To locate the biaxial strain in the (001) plane at which LaPd3 (Cu3Au type) attains a Fermi velocity of 7.18 ×10⁵ m/s within 0.02 ×10⁵ m/s, we performed PBE calculations in CP2K at several settings. Before these calculations, the crystal structures had been relaxed with PBEsol. Only the settings -3.6, -2.4, -1.2 and 0 % are admissible in the runs, which means that the search proceeds over these values alone.

The first run, at 0 %, gives 7.34 ×10⁵ m/s. The extreme setting used in the first run produced a value that was too high, which leaves only one side of the range open. The run with -2.4 % follows and gives 7.17 ×10⁵ m/s. With this value inside the tolerance, the search is complete after two runs. Interpolation between the results places the exact value of 7.18 ×10⁵ m/s at about -2.26 %.